Among 14 crystals that contain selenium, one with a minimum direct gap of 1.41 eV ± 0.06 eV is to be found. PBE+D3(BJ) calculations in GPAW 26.7.0 are made for one candidate at a time.

From earlier calculations, the following values of mean nearest-neighbour distance are available for the candidates:

| candidate | structure | mean nearest-neighbour distance (Å) |
|---|---|---|
| SeS2 | C2 | 2.14 |
| ZrHf4Se10 | C2/m | 2.67 |
| Sn3Se4S2 | P-1 | 2.64 |
| Na4SrSe2F2 | P4/mmm | 2.51 |
| W3MoTe2Se6 | Pm | 2.57 |
| PtSnSe2S2 | P-3m1 | 2.56 |
| AlAsSe2S2 | P-4 | 2.29 |
| WSeS | R3m | 2.45 |
| WSe3 | P4/ncc | 2.35 |
| ZrHfSe2S2 | Cm | 2.58 |
| Al2SeS | P6_3mc | 2.38 |
| BiSb3Te3Se3 | Cm | 2.94 |
| Hf5Se7S3 | Cm | 2.60 |
| AsPSe3 | C2/m | 2.47 |

Among crystals that contain selenium, a larger mean nearest-neighbour distance has mostly been found together with a smaller minimum direct gap in earlier results. The choice of the next candidate was guided by this.

The first candidate is ZrHf4Se10, for which 0.23 eV is obtained.

The value lies below the target, and a candidate with a smaller mean nearest-neighbour distance is taken: AlAsSe2S2 (2.29 Å), which gives 1.19 eV.

The linear estimate from the last two results is a mean nearest-neighbour distance of about 2.20 Å. The remaining candidate nearest to that is SeS2, at 2.14 Å, and it gave 1.56 eV.

Search outcome: no match. According to the guiding rule and the values computed so far, the wanted crystal should have a mean nearest-neighbour distance in the range 2.14 Å to 2.29 Å. No candidate left untested falls within this range. The closest value, 1.56 eV, was given by SeS2.